To find out at which biaxial strain in the (11-20) plane the strain normal to the plane of BiFeO3 (R3c) equals -1.13 % within 0.10 %, a series of HSE06 runs was made in the unnamed plane-wave code. We only have calculations at -2, -1, +1 and +2 %, so those are the settings to choose from.

The first run, at -2 %, gives 1.40 %. The value so far is too high. Since a crystal that is stretched in a plane usually gets thinner across it, the next setting to try is -1 %, which gives 0.68 %. That moved toward the target but fell short, so we continue to +1 % and get -0.60 %. A linear estimate from the last two runs points to about +1.8 %. We use +2 %, the closest setting available, and get -1.13 %. This is close enough to the target of -1.13 %, and the search ends after four runs.